At which biaxial strain in the (001) plane does the volume per atom of HfSiO4 (I4_1/amd) come to 11.131 Å³, within 0.050 Å³? We answered this with PET-OMat-S+D3(BJ) calculations in UPET. Only -3, -1.5, 0, +1.5 and +3 % are available as settings for the runs.

We started at -3 %. This gives 10.393 Å³. The current result is too low. Because stretching a crystal usually gives it more volume, the search moved to -1.5 %, which gave 10.597 Å³. The linear estimate is +2.4 %. The nearest setting we can use is +3 %. It gives 11.281 Å³. From a straight line through the last two results, the target lies at about +2.0 %. At +1.5 %, the closest setting, the value is 11.043 Å³. No setting met the tolerance. The target of 11.131 Å³ lies between the results for +1.5 % and +3 %, which are neighbouring settings, but neither result is close enough. The closest is +1.5 %, with 11.043 Å³. A straight line between the two results reaches the target at about +2.1 %.